# Matching a wanted mean nearest-neighbour distance within crystals of space group P-43m

Among 12 crystals of space group P-43m, we look for one whose mean nearest-neighbour distance equals 2.3742 Å, within 0.0300 Å, calculating one candidate after another with PET-OMat-S in UPET 0.3.1. The table below lists the known mean atomic mass for every candidate.

| candidate | mean atomic mass (u) |
|---|---|
| AlGa3P4 | 45.0 |
| Zn3Cu3P4 | 51.1 |
| Ga3BAs4 | 65.0 |
| In4SbAs3 | 100.7 |
| Al4AsN3 | 28.1 |
| Si3Sb4 | 81.6 |
| ZnCd3Te4 | 114.1 |
| MgZn3O4 | 35.6 |
| NaLi4Ag3Se4 | 57.5 |
| Rb4MoSe4 | 83.7 |
| Zn3CdSe4 | 78.1 |
| Mg3CdSe4 | 62.7 |

The choice follows a trend in earlier results for crystals of space group P-43m: where the mean atomic mass is higher, the mean nearest-neighbour distance is mostly larger as well. The search begins with Rb4MoSe4. Its mean nearest-neighbour distance comes out at 2.9063 Å. Since the value is too high, the next choice is Al4AsN3, with a lower mean atomic mass of 28.1 u. The calculation returns 2.0248 Å. We next calculate Zn3Cu3P4, whose mean atomic mass of 51.1 u lies nearest to the estimate of about 50.1 u from a straight line through the last two results. It gives 2.3752 Å. This crystal is the one the search looks for, so the search ends here.